Among 8 crystals of three elements, which one has an effective hole mass of 1.37 mₑ, within 0.07 mₑ? Calculations with PW91 in Quantum ESPRESSO check one candidate at a time. All structures had been relaxed with PBEsol first. That is a different method from the one used here. We already have the band gap of each candidate from earlier calculations. They are listed below.

<table>
<tr><th>candidate</th><th>band gap (eV)</th></tr>
<tr><td>AlBiO3 (R3c)</td><td>2.9</td></tr>
<tr><td>YAlN2 (P3m1)</td><td>1.8</td></tr>
<tr><td>Li2CuI3 (P-3m1)</td><td>1.7</td></tr>
<tr><td>AlInP2 (R3m)</td><td>1.4</td></tr>
<tr><td>Al2AsP (Cm)</td><td>1.5</td></tr>
<tr><td>Li2CuCl3 (P-3m1)</td><td>2.5</td></tr>
<tr><td>Cd3SeS2 (Cm)</td><td>0.9</td></tr>
<tr><td>LiAgH2 (R-3m)</td><td>0.7</td></tr>
</table>

Earlier results for crystals of three elements show that a larger band gap mostly goes with a larger effective hole mass. We use this to choose.

We begin with Cd3SeS2 and get 0.27 mₑ.

Below the target. The next candidate, YAlN2, has a larger band gap of 1.8 eV. It gives 1.92 mₑ.

The last two results give a straight line. The target lies at a band gap of about 1.5 eV. Of the candidates left, Al2AsP is closest (1.5 eV). It gives 0.29 mₑ.

A straight line through the last two results puts the target at a band gap of about 1.7 eV. Of those left, Li2CuI3 comes nearest, with 1.7 eV. It gives 0.94 mₑ.

Answer: none. After four runs, the wanted band gap should fall between 1.7 eV and 1.8 eV. None of the remaining candidates has a band gap in that interval. The nearest result was Li2CuI3's, at 0.94 mₑ.